Setting the density of Al2Pt (I4/mmm) by varying the biaxial strain in the (001) plane

Which biaxial strain in the (001) plane gives Al2Pt (I4/mmm) a density of 9.24 g/cm³, allowing 0.02 g/cm³? The answer comes from calculations with PBE, run in the unnamed code. Runs can only be done at -3, -2, -1 and 0 %. Nothing in between is available.

We start at -3 % and obtain 9.38 g/cm³.
The value so far is too high. Since stretching a crystal usually lowers its density, the next run moves to -1 %, which gives 9.12 g/cm³.
A straight line through the last two runs reaches the target at about -1.9 %. The nearest available setting is -2 %, which gives 9.25 g/cm³.
This meets the tolerance, which ends the search after three runs.